# Biaxial strain in the (001) plane needed for a chosen mean nearest-neighbour distance in InAg (Pm)

This search finds the biaxial strain in the (001) plane for which the mean nearest-neighbour distance of InAg (Pm) equals 2.867 Å within 0.002 Å. Calculations: r2SCAN, VASP. We can only run the calculations at -1.6, -0.8, 0, +0.8 and +1.6 %.

The first run, at -0.8 %, gives 2.873 Å. The current value is too high, and stretching a crystal usually moves its atoms apart. We therefore try -1.6 % and get 2.862 Å. The search ends without a match. The target of 2.867 Å falls between the results for -1.6 % and -0.8 %, but both miss the tolerance. -1.6 % comes closest, at 2.862 Å. Linear interpolation gives about -1.24 % for the target.